The aim was to find, among 12 crystals of space group I-4m2 that contain phosphorus, a crystal with a minimum direct gap of 1.049 eV within 0.070 eV. Calculations used HSE06 in VASP 6.6.1, one candidate after another. The structures used here had been relaxed with PBEsol.

The table lists the mean atomic mass of each candidate, which was already known.

```
candidate  mean atomic mass (u)
Al2BAsP2                  33.61
Al2BP3                    26.28
Al2GaAsP2                 43.43
Al2In3P5                  55.33
GaIn2P3                   65.38
Al3AsP2                   36.30
Ga2InP3                   57.86
AlIn2AsP2                 65.58
In3AsP2                   80.22
GaIn4As4P                 85.97
In3As2P                   87.55
In5As2P3                  81.69
```

Among crystals of space group I-4m2 that contain phosphorus, a higher mean atomic mass mostly goes with a smaller minimum direct gap, according to earlier results. This trend guided the search.

Al2GaAsP2 was calculated first. It gives 2.518 eV. To lower the result, we chose In3As2P, whose mean atomic mass is higher (87.55 u). This gives 0.741 eV. A straight line through the last two results points to a mean atomic mass near 79.90 u. The nearest candidate left is In3AsP2 (80.22 u), and it gives 1.094 eV. Its value matches 1.049 eV within the tolerance, so this crystal is the one we looked for.